The question addressed here was at which strain along [001] under uniaxial stress the minimum direct gap of B2PN (P-4m2) would equal 0.82 eV to within 0.01 eV. It was answered with rSCAN calculations in Quantum ESPRESSO. All crystal structures had been relaxed with r2SCAN before these calculations. The grid of settings comprised 0, +1.5, +3 and +4.5 % only.

Starting at 0 %, we obtained 0.70 eV. A value that was too low came from the first run, which used an extreme setting. The remaining settings all lay on one side, so +3 % was taken next, with a result of 0.78 eV.

According to a linear estimate based on the last two runs, the target lay at about +4.5 %. The next run was therefore made at +4.5 %, giving 0.82 eV. This agreed with the target of 0.82 eV within the tolerance, and no more runs were needed after three runs.